Finding the biaxial strain in the (010) plane at which CuAg5Sn2 (Immm) reaches a set volume per atom

For CuAg5Sn2 (Immm), find the biaxial strain in the (010) plane at which the volume per atom comes to 20.209 Å³ within 0.020 Å³. Each run is a calculation with PBE in the unnamed code. Runs can be done only at 0, +0.8, +1.6 and +2.4 %.

Starting at +1.6 %, the result is 20.362 Å³.

Known from physics: stretching a crystal usually gives it more volume. With the current value too high, the search moves to 0 % and obtains 20.065 Å³.

Drawing a straight line through the last two results puts the target at about +0.78 %, so +0.8 % is run next and gives 20.214 Å³.

This is within the tolerance, so the search ends here.